At which pressure does the c-axis lattice thermal conductivity at 300 K of ZnBeS2 (P-4m2) reach 20.8 W/(m K), within 0.3 W/(m K)? This is answered here by calculations with PET-OMat-S in UPET 0.3.1. For reference, the available settings are 0, 1.5, 3 and 6 GPa, and no others.

We begin at 0 GPa, which gives 17.6 W/(m K).

Since the first run already used the outermost setting and fell short, only one side of the range is left to try. With 1.5 GPa, the value comes out at 19.2 W/(m K).

A linear estimate from the last two runs puts the target near 3.0 GPa. The closest setting that can be used is 3 GPa, and it gives 20.8 W/(m K).

With this, the target of 20.8 W/(m K) is reached within the tolerance, and no further runs are needed.